The task is to find the strain along [1-100] under uniaxial stress at which Bi2Te2Se (R-3m) has a transverse strain of -0.242 %, within 0.050 %. Calculations with LDA, run in CP2K, provide the answer. The available runs cover -1.5, -0.75, +0.75 and +1.5 % and nothing in between.

The search opens at -1.5 %, where the result is 0.531 %. It is known that a crystal that is stretched in one direction usually shrinks across it. With the current value too high, the search moves to -0.75 % and obtains 0.265 %. A linear estimate based on the last two runs lands at about +0.68 %, so the next run uses +0.75 %, the nearest available setting. It gives -0.261 %. This result falls inside the tolerance, and the search stops here.